At what share of In replaced by Al does the band gap of GaIn3O6 (R3) reach 2.4 eV, within 0.2 eV? We answer this with MS2 calculations in GPAW 26.7.0. The crystal structures had been relaxed with PBEsol before these calculations. Runs are limited to 0, 33.3, 66.7 and 100 %, and no intermediate settings are available.

The initial calculation at 0 % yields 1.6 eV. A value that is too low at the outermost setting leaves only one direction for the search. The next run therefore used 66.7 %, and the value obtained was 3.4 eV. A straight line through the last two runs reaches the target at about 30 %. The nearest available setting is 33.3 %, which gives 2.3 eV. This meets the target: at 33.3 % the value is 2.3 eV, after three runs in total.

The runs described above are listed in the table below in the order in which they were carried out.

| share replaced (%) | band gap (eV) |
|---|---|
| 0 | 1.6 |
| 66.7 | 3.4 |
| 33.3 | 2.3 |